We search 12 crystals of space group C2 for a band gap of 1.6 eV. The tolerance is 0.1 eV. Candidates are calculated one after the other with LDA in SIESTA. All geometries had been optimized with PBEsol before this work.

The known mean atomic masses of the candidates are as follows.

```
candidate,mean atomic mass (u)
Fe6NiPtB8,42.21
GeSeS,61.22
MgZn3Ge4O12,35.15
Li2TaNbO6,38.37
HfTiSi2Ge2,71.30
TiWSi2Ge2,72.19
AlGaP2Se8,65.87
ZrTiSi2Ge2,56.75
Y2TaNbO8,48.30
AlGaP2O8,23.89
Si3Ge3N8,29.59
SiGe4Sn,72.89
```

In earlier results for crystals of space group C2, a smaller band gap mostly comes with a higher mean atomic mass. Candidates are chosen with this in mind.

The search begins with Y2TaNbO8, which gives 3.5 eV. Since the value is too high, we try HfTiSi2Ge2. Its mean atomic mass of 71.30 u is higher. The result is 0.0 eV. By a straight line through the last two points, the target lies near a mean atomic mass of 60.79 u. We take GeSeS, with 61.22 u, and obtain 1.6 eV. The result is close enough to 1.6 eV, so this is the crystal looked for.